This search covers 10 crystals that contain chlorine. The target is an elastic constant C11 of 48.49 GPa, with a tolerance of 3.00 GPa, and I calculate the candidates singly with SevenNet-0+D3(BJ) in SevenNet 0.13.0. I start from earlier calculations, which give the volume per atom for every candidate:

```
candidate           structure  volume per atom (Å³)
LuTlAsCl                  R3m                27.408
Hg2ICl                   I4mm                31.418
Li3Cl2F                I4/mmm                13.880
Ca2NCl                  P-3m1                18.770
Ca3Ga2Cl2O5            I4/mmm                14.018
Sc2Br3Cl3                  R3                27.508
CuAgCl2                 P-4m2                22.136
NbSbN2Cl2                 R3m                17.882
BaLiCl3      cubic perovskite                22.981
CdCl2               CdI2 type                25.665
```

Earlier results for crystals that contain chlorine show that those with a larger volume per atom mostly have a lower elastic constant C11, and I used this to guide my choice.

I started with Ca3Ga2Cl2O5. Its elastic constant C11 comes out as 147.87 GPa. Since the result is too high, I moved to Sc2Br3Cl3, whose volume per atom is larger at 27.508 Å³. The result is 34.17 GPa. A straight line through the last two results puts the target at a volume per atom of about 25.809 Å³. Of the remaining candidates, CdCl2 comes nearest (25.665 Å³), and it gives 49.76 GPa. This crystal is the one that matches the target of 48.49 GPa, so the search is complete.